## Search over share of P replaced by Te for a given lattice parameter b of Na3AlP2 (Ibam)

Task: set the share of P replaced by Te so that the lattice parameter b of Na3AlP2 (Ibam) is 13.317 Å, within 0.020 Å. Method: r2SCAN. Program: GPAW. Only the settings 0, 6.25, 12.5 and 25 % can be computed.

The search starts at 12.5 %. The result is 13.422 Å.

The result lies above the target. A second run at 0 % is needed to find the direction. It gives 13.216 Å.

The last two runs define a straight line. It meets the target near 6.1 %. The closest setting is 6.25 %, which gives 13.305 Å.

This is within the tolerance. The search ends.